## Searching crystals of space group Pmmn for a wanted maximum zone-centre phonon frequency without LO shift

The task was to find a crystal with a maximum zone-centre phonon frequency without LO shift of 378.58 cm⁻¹, within 50.00 cm⁻¹, among 9 crystals of space group Pmmn. Calculations used PBE in VASP, one crystal after another.

The mean atomic mass was already known for every candidate. It is listed below.

| candidate | mean atomic mass (u) |
|---|---|
| TiAgPd2 | 92.1 |
| Ge2SeS | 64.1 |
| Sn2SeS | 87.1 |
| ScBO3 | 20.8 |
| AgSn | 113.3 |
| HfTiN2 | 63.6 |
| InBO3 | 34.7 |
| Pb2SeS | 131.4 |
| ScGaN2 | 35.7 |

For crystals of space group Pmmn, earlier data linked mean atomic mass and maximum zone-centre phonon frequency without LO shift. A higher mean atomic mass mostly came with a lower maximum zone-centre phonon frequency without LO shift. That guided which candidate we tried.

The first candidate was ScGaN2. Its maximum zone-centre phonon frequency without LO shift came out as 613.03 cm⁻¹. Too high. The next candidate needed a higher mean atomic mass. HfTiN2 had 63.6 u and gave 562.45 cm⁻¹. This was too high. We picked Sn2SeS, with a higher mean atomic mass of 87.1 u. The result was 174.02 cm⁻¹. We drew a straight line through the last two results. It reached the target at a mean atomic mass of about 74.7 u. The closest remaining candidate was Ge2SeS (64.1 u). It gave 247.47 cm⁻¹. The search ended without a match. The results so far and the search rule put the wanted mean atomic mass between 63.6 u and 64.1 u. No untried candidate lay in that range. The closest result was that of Ge2SeS, at 247.47 cm⁻¹.